This section looks for a crystal among 14 crystals that contain zirconium whose electronic permittivity is 4.56, within 0.10. Candidates are calculated one after another with PBEsol in VASP.

The table below lists the minimum direct gap of each candidate, taken from earlier calculations.

| candidate | minimum direct gap (eV) |
|---|---|
| Zr3SiO8 (P-4m2) | 1.731 |
| ZrTiO4 (P2_1/c) | 2.162 |
| SrZrTiSnO6 (F-43m) | 2.488 |
| Zr2HfTiO8 (P-1) | 2.491 |
| Sr2ZrHfO6 (P4/m) | 3.565 |
| ZrHf2O6 (C222) | 4.671 |
| BaCaZrHfO6 (F-43m) | 3.385 |
| ZrSiO4 (I4_1/a) | 4.372 |
| Sr2ZrO4 (I4/mmm) | 3.257 |
| Zr3Si3N8 (R-3m) | 1.470 |
| Sr2ZrSnO6 (Fm-3m) | 4.130 |
| ZrSiO4 (Pmmm) | 1.440 |
| Ba2ZrTiO6 (Pmm2) | 2.682 |
| SrZrSeO2 (P4/mmm) | 2.210 |

The choice of candidates follows a pattern seen in earlier results for crystals that contain zirconium: a larger minimum direct gap mostly comes with a lower electronic permittivity. The search begins with ZrSiO4 (Pmmm), which gives 4.72. With the result too high, Zr3Si3N8 follows, having a larger minimum direct gap of 1.470 eV. It gives 8.92. This does not fit the rule of thumb: the result for Zr3Si3N8 is further from the target, showing that minimum direct gap alone does not settle it. The search continues. Since the value is above the target, a candidate with a larger minimum direct gap is chosen: ZrSiO4 (I4_1/a), at 4.372 eV. Its result is 4.59. The search ends here, since this crystal meets the target of 4.56.